Locating a crystal with a set formation energy among crystals of space group I422

Task: find which of 12 crystals of space group I422 has a formation energy of −0.1903 eV/atom, within 0.0400 eV/atom. The formation energy is calculated for one candidate at a time with MACE-MPA-0 in MACE. Starting point: mean nearest-neighbour distance per candidate, from earlier calculations.

```
candidate,mean nearest-neighbour distance (Å)
KLiSn4Br10,2.89
Al4CoCu,2.50
MnFeSi4,2.43
SrCaO4,1.86
LiIn4Cu,2.85
Ta4NiRu,2.62
Al4CuIr,2.57
CoAuPb4,2.98
AuRhPb4,3.00
ScNbSn4,2.97
In4NiCu,2.76
Co10B4TeC,2.04
```

Among crystals of space group I422, a larger mean nearest-neighbour distance has mostly gone with a higher formation energy in earlier results, and the search uses this to choose the next candidate. Al4CuIr is calculated first and gives −0.4678 eV/atom. The result is too low. LiIn4Cu, with a larger mean nearest-neighbour distance (2.85 Å), follows and gives −0.0726 eV/atom. The last two results, joined by a straight line, point to a mean nearest-neighbour distance of roughly 2.77 Å. Next: In4NiCu (2.76 Å), result −0.0642 eV/atom. The value for In4NiCu went the wrong way, which shows that mean nearest-neighbour distance is not all that counts. The search proceeds. Since the result is above target, Ta4NiRu is chosen for its smaller mean nearest-neighbour distance of 2.62 Å. It gives −0.1995 eV/atom. This crystal meets the target, and no further candidates need to be checked.